At which thickness of a film with (10-10) faces does the electron affinity of Li2ZrF6 (P-31m) reach 1.887 eV, within 0.007 eV? Calculations with LAK in VASP answer this. The crystal structures were relaxed beforehand with PBEsol. The search is limited to the settings 4.3, 8.6, 12.9 and 17.2 Å, since runs are possible there and nowhere else.

The first run, at 8.6 Å, gives 1.815 eV. The value lies below the target. Since the direction is not yet known, a second run follows at 12.9 Å. It gives 1.865 eV. The last step went the right way but not far enough. The next run, further on at 17.2 Å, gives 1.882 eV. That lies within the tolerance around the target of 1.887 eV. The search stops here.